**Finding the pressure at which Pb3SeO6 (Cmcm) reaches the wanted effective electron mass**

Using rVV10 in the unnamed plane-wave code, I looked for the pressure that brings the effective electron mass of Pb3SeO6 (Cmcm) to 0.53 mₑ, to within 0.01 mₑ. Keep in mind that we can run it at 0, 1.5, 3 and 6 GPa, and at no other setting.

The first run was at 3 GPa, with a result of 0.48 mₑ. That is too low, and from one run alone it isn't clear which way to go, so the second run was at 0 GPa. It gave 0.65 mₑ. Drawing a straight line through the last two results puts the target at roughly 2.1 GPa. The closest setting I could use was 1.5 GPa, and it gave 0.53 mₑ. That meets the target within the tolerance, so there was no need to go further. In all, the search used three runs.

The table below lists every run from the steps above, in the order they were done.

```
pressure (GPa)  electron mass (mₑ)
3                             0.48
0                             0.65
1.5                           0.53
```